### Finding the strain along [001] under uniaxial stress that gives SrTi2PbO6 (Fm-3m) a chosen density

At which strain along [001] under uniaxial stress does the density of SrTi2PbO6 (Fm-3m) reach 6.74 g/cm³, to within 0.01 g/cm³? Calculations with r2SCAN in VASP answer the question. The available runs cover -2, -1, 0, +1 and +2 % and nothing in between.

The first run, at 0 %, gives 6.67 g/cm³. So far the result is too low, and stretching a crystal usually lowers its density. That points the search toward −1 %, where the value becomes 6.70 g/cm³. Drawing a straight line through the last two points puts the target near −2.3 %. The closest setting we can use is −2 %, and it yields 6.73 g/cm³. This result falls inside the tolerance, and the search stops here.